## A target formation energy among crystals that contain molybdenum

Which of 10 crystals that contain molybdenum has a formation energy of −0.49 eV/atom, within 0.03 eV/atom? To answer this, PBE+D3(BJ) calculations are run in GPAW on one candidate after another. Each candidate's mean atomic mass is known from the outset and is listed below.

```
candidate	mean atomic mass (u)
W3MoSe12 (P4)	100
MoTeSe (C2/m)	101
TaW2MoSe8 (P3m1)	106
TaWMo2Te8 (Pm)	131
PtMo3S8 (P-6m2)	62
TaMo2SnSe4S4 (P3m1)	78
CdMoTeO6 (P-42_1m)	48
TiTaMo2S8 (P3m1)	56
CrMoS3O3 (Pm)	37
ReWMo2Se8 (Pmm2)	99
```

Earlier results for crystals that contain molybdenum indicate that a higher mean atomic mass mostly goes together with a higher formation energy. The choice of candidates was based on this.

The first candidate is PtMo3S8, and its formation energy comes out as −0.70 eV/atom. With the result too low, TaMo2SnSe4S4 is chosen next for its higher mean atomic mass of 78 u. It gives −0.65 eV/atom. The last two results define a straight line that reaches the target at a mean atomic mass of about 129 u. Of the candidates not yet calculated, TaWMo2Te8 (131 u) is closest, and its result is −0.25 eV/atom. By a linear estimate from the last two runs, the target lies at a mean atomic mass of about 99 u. The calculation for the nearest remaining candidate, ReWMo2Se8 with 99 u, gives −0.52 eV/atom. The result agrees with the target of −0.49 eV/atom within the tolerance, and the search among the crystals ends here.